Mean nearest-neighbour distance screening across crystals of space group P6/mmm

Question: which of 11 crystals of space group P6/mmm has a mean nearest-neighbour distance of 3.01 Å, within 0.03 Å? The mean nearest-neighbour distance is calculated with SevenNet-l3i5 in SevenNet, one candidate at a time.

Each candidate is listed with its mean atomic mass, which is already known.

```
candidate	mean atomic mass (u)
CrMoB4	31.86
BaAs2	95.72
WO3	57.96
KAs4BrO6	42.89
GdCo5	75.32
ZrCo6Ge6	67.74
LaCo5	72.26
ZrRu3B2	69.34
CoSn	88.82
NaCu2	50.03
YCo4B	55.91
```

Trend for crystals of space group P6/mmm from earlier results: higher mean atomic mass, mostly larger mean nearest-neighbour distance. The search follows this trend.

First, WO3 is calculated, giving 1.93 Å.

The value is below the target. The next candidate, BaAs2, has a higher mean atomic mass (95.72 u) and gives 3.01 Å.

This meets the target within the tolerance, and the search among the crystals ends here.